This section seeks the biaxial strain in the (11-20) plane at which Zr5Sb4 (P6_3/mcm) attains a density of 8.16 g/cm³, to within 0.02 g/cm³, using PET-OMAD-S as implemented in UPET. Calculations are available only at -3, -2, -1 and 0 %, so the answer can be given only in terms of these settings.

Starting at 0 %, the first run returns 8.09 g/cm³. The value obtained so far is too low, and since stretching a crystal usually lowers its density, the next run was placed at -2 %, which gave 8.30 g/cm³.

Drawing a straight line through the two most recent runs places the target at roughly -0.7 %, so the next run is made at the nearest available setting, -1 %, and gives 8.20 g/cm³. At this point the search stops without success. The results for -1 % and 0 % enclose the target of 8.16 g/cm³, yet these neighbouring settings both miss the tolerance. Of the two, -1 % comes closest with 8.20 g/cm³, and a linear estimate between them puts the target at approximately -0.6 %.

For reference, the table that follows lists every run discussed so far, arranged in the sequence in which it was performed.

```
strain (%)  density (g/cm³)
0                      8.09
-2                     8.30
-1                     8.20
```